### Tuning the density of Al (fcc) through the share of Al replaced by Ga

Here is our question. At which share of Al replaced by Ga does the density of Al (fcc) reach 5.203 g/cm³, within 0.200 g/cm³? We answer it with r2SCAN calculations in GPAW. Only the following settings can be chosen for a run: 0, 12.5, 50, 75 and 100 %.

The first run is at 12.5 %. It gives 3.342 g/cm³. This value is too low. One run does not tell us which way to go. So we make a second run at 75 %, which gives 5.698 g/cm³.

Draw a straight line through the last two runs. It reaches the target at about 62 %. The nearest available setting is 50 %, which gives 4.814 g/cm³. Look at 50 % and 75 %. No other setting lies between them. The target of 5.203 g/cm³ falls between their results. But both results miss the tolerance. So the search ends with 50 % as the closest, at 4.814 g/cm³. Drawing a straight line between the two results gives about 61 %.